### Finding the thickness of a film with (010) faces that gives VW2Si4Ge2 (Fmmm) a target mean nearest-neighbour distance

The question is at which thickness of a film with (010) faces the mean nearest-neighbour distance of VW2Si4Ge2 (Fmmm) reaches 2.546 Å, within 0.002 Å. I approached it with PET-MAD-S 1.6 calculations in UPET. It should be said that the calculations are restricted to 4, 8, 12 and 15.9 Å.

At 8 Å, the calculation gives 2.520 Å. Too low, but with only one run the direction is unknown. A run at 15.9 Å gave 2.557 Å. The target lies between the results at 8 Å and 15.9 Å, so the next run was at 12 Å, between the two. It gave 2.546 Å. This lies within the tolerance, so the search ends here.